## Share of Ni replaced by Pt as a handle on the mean nearest-neighbour distance of Ni2SiGe (P2_1/m)

We look for the share of Ni replaced by Pt that gives Ni2SiGe (P2_1/m) a mean nearest-neighbour distance of 2.3944 Å, within 0.0100 Å, using optB88-vdW calculations in SIESTA 5.4.2. You may choose from 0, 25, 50, 75 and 100 %, and no other settings are possible.

We start at 50 % and obtain 2.4145 Å.

With the result above the target and only one run done, the direction is unclear. A run at 25 % gives 2.3589 Å. The search ends without a match. The settings 25 % and 50 % are next to each other among those available, and 2.3944 Å falls between their results, but neither result is within the tolerance. The nearest is 50 % at 2.4145 Å, and a linear interpolation puts the target at roughly 41 %.